This study identifies, by calculation, the share of Ga replaced by B required for the mean nearest-neighbour distance of GaAs (zinc blende) to equal 2.2229 Å within 0.0200 Å. All runs use PBEsol as implemented in VASP. No settings other than 0, 25, 50, 75 and 100 % were included in the calculations.

An initial run at 0 % yields 2.4523 Å. The starting setting lay at the end of the available range and produced a value that was too high. Only settings on one side are thus admissible, and 25 %, tested next, gives 2.2566 Å. The last step moved in the right direction but not far enough, so the next run is at 50 %, further along. It gives 2.2098 Å. Agreement with 2.2229 Å is thus achieved within the tolerance, concluding the search after three runs. Interpolation between runs places the exact target of 2.2229 Å at approximately 43.0 %.